Which of the crystals of the CsCl type has the wanted maximum zone-centre phonon frequency without LO shift

This search looks among 9 crystals of the CsCl type for a maximum zone-centre phonon frequency without LO shift of 304 cm⁻¹, within 4 cm⁻¹, calculating one candidate at a time with PBEsol in Quantum ESPRESSO 7.5.

The table below lists the bulk modulus of each candidate, taken from earlier calculations.

```
candidate,bulk modulus (GPa)
MgAu,93
VMo,244
TaNb,197
ScPd,126
TlHg,38
YZn,67
CaCd,36
YCd,66
YHg,74
```

Earlier results for crystals of the CsCl type show that those with a higher bulk modulus mostly have a higher maximum zone-centre phonon frequency without LO shift, and this guides the choice.

Starting with MgAu, the maximum zone-centre phonon frequency without LO shift comes out as 204 cm⁻¹. Since the result is too low, TaNb is chosen for its higher bulk modulus (197 GPa). It gives 198 cm⁻¹. TaNb moved the result away from the target. Bulk modulus is evidently not the only factor, and the search continues. VMo follows, as its bulk modulus of 244 GPa is higher and the last result was too low. The result is 301 cm⁻¹. Here the result falls within the tolerance, identifying this crystal as the one looked for.